## Finding the strain along [110] under uniaxial stress that gives AlAs (zinc blende) a desired volume per atom

We want to find the strain along [110] under uniaxial stress at which AlAs (zinc blende) has a volume per atom of 22.47 Å³, to within 0.03 Å³, using r2SCAN calculations in VASP. Calculations are available only at the following settings: -3.6, -2.4, -1.2 and 0 %.

At −1.2 %, the first run gives 22.72 Å³.

With the result too high, we can rely on a simple physical fact: stretching a crystal usually gives it more volume. The setting that this suggests next is −2.4 %, and it gives 22.57 Å³.

Drawing a straight line through the two most recent results, the target lies at roughly −3.2 %. At the nearest setting, −3.6 %, the result is 22.41 Å³.

The search ends without a match. The target of 22.47 Å³ lies between the results for −3.6 % and −2.4 %, two neighbouring settings, yet neither is close enough. Of the two, −3.6 % comes nearest, with 22.41 Å³. Interpolating linearly between them places the target at roughly −3.2 %.